## What biaxial strain in the (001) plane brings GeO2 (rutile) to the wanted c-axis lattice thermal conductivity at 300 K

At which biaxial strain in the (001) plane does the c-axis lattice thermal conductivity at 300 K of GeO2 (rutile) reach 52.0 W/(m K), within 0.4 W/(m K)? Calculations with PBEsol in VASP 6.6.1 answer this. We are restricted to runs at -1.2, 0, +1.2 and +2.4 %.

Starting at +2.4 %, we obtain 48.2 W/(m K). Next comes 0 %, which gives 54.5 W/(m K). It is chosen because the first run, made at the extreme setting, gave a value that was too low, so only settings on the opposite side are left to try. The linear estimate from the last two runs is about +1.0 %. The closest setting we can use is +1.2 %, and there the result is 52.3 W/(m K). No more runs are needed, since this result is within the tolerance of the target.